Si3Ge3N8 (R3): adjusting the strain along [0001] under uniaxial stress to reach a given effective electron mass

We want to know the strain along [0001] under uniaxial stress for which the effective electron mass of Si3Ge3N8 (R3) comes to 0.50 mₑ within 0.02 mₑ. Calculations with LDA, carried out in SIESTA, will tell us. The crystal structures used here had been relaxed beforehand with HSE06. For this task, the runs have been set up at -3, -1.5, 0, +1.5 and +3 % and at no other settings.

As a starting point we take 0 %, and the result is 0.47 mₑ. The result falls short of the target. To find out which way to move, we need a second run, at +3 %, and this one gives 0.38 mₑ. A linear estimate from the last two runs puts the target at roughly −1.0 %. The nearest setting available is −1.5 %, which gives 0.55 mₑ. The search ends without a match. The neighbouring settings −1.5 % and 0 % give results on either side of the target of 0.50 mₑ, but neither falls within the tolerance. The closer of the two is 0 %, with 0.47 mₑ, and a straight line between the two results would reach the target at about −0.6 %.